# Search among crystals that contain rhodium for a given maximum zone-centre phonon frequency without LO shift

Which of 11 crystals that contain rhodium had a maximum zone-centre phonon frequency without LO shift of 396.72 cm⁻¹, to within 7.00 cm⁻¹, was determined by calculating one candidate at a time with r2SCAN in the unnamed code. Values of the bulk modulus, taken from earlier calculations, were available for all candidates and are listed below.

| candidate | bulk modulus (GPa) |
|---|---|
| LiSc2Rh (Heusler) | 90.08 |
| Al3NiPtRh (P4mm) | 197.03 |
| NbRh3 (Cu3Au type) | 273.96 |
| TiAl2Rh (P4/mmm) | 158.23 |
| Al2CuRh (P3m1) | 139.07 |
| RhRu3 (P-6m2) | 321.66 |
| PtRhIr2 (P4mm) | 320.60 |
| AlCuRh (half-Heusler) | 149.67 |
| AgRh2Ru (P3m1) | 218.01 |
| MnCoRhGe (F-43m) | 196.46 |
| TiMnRhGe (F-43m) | 222.59 |

For crystals that contain rhodium, earlier results showed that the maximum zone-centre phonon frequency without LO shift was mostly lower where the bulk modulus was higher. The search made use of this.

The search started with AlCuRh, for which the result was 281.70 cm⁻¹. The value lay below the target. LiSc2Rh, with a lower bulk modulus of 90.08 GPa, was calculated next and gave 400.11 cm⁻¹. This crystal was the one sought, and no further candidates were examined.